### Finding the share of Te replaced by Se that gives ZnCd3Te3S (Amm2) a set lattice parameter a

For ZnCd3Te3S (Amm2), the share of Te replaced by Se that gives a lattice parameter a of 4.2910 Å, within 0.0100 Å, is sought with PBEsol calculations in VASP. Runs can be made at 0, 33.3, 66.7 and 100 % and at no other settings.

The first run, at 66.7 %, gives 4.2160 Å. The value falls short of the target, and the right direction is not yet clear. At 0 %, the result is 4.3775 Å. A straight line through the last two runs reaches the target at about 36 %. The nearest available setting, 33.3 %, gives 4.2852 Å. That meets the target of 4.2910 Å within tolerance. The search stops here, after three runs.